W2Mo2SeS7 (single layer): reaching a target band gap by varying the biaxial strain in its plane

Using GPAW 26.7.0 with GLLB-SC, we search for the biaxial strain in its plane at which the band gap of W2Mo2SeS7 (single layer) equals 1.748 eV to within 0.030 eV. Before these calculations, the structures were relaxed with a different method, PBE. Keep in mind that runs are possible at 0, +0.5, +1 and +2 % and at no other settings.

The first run, at 0 %, gives 2.259 eV. Too high at the first, end-of-range setting. That leaves settings on one side only. The next, +1 %, gives 2.045 eV.

A straight line through the last two runs reaches the target at about +2.39 %. The nearest setting available is +2 %, which gives 1.757 eV. This is within the tolerance, so the search ends here.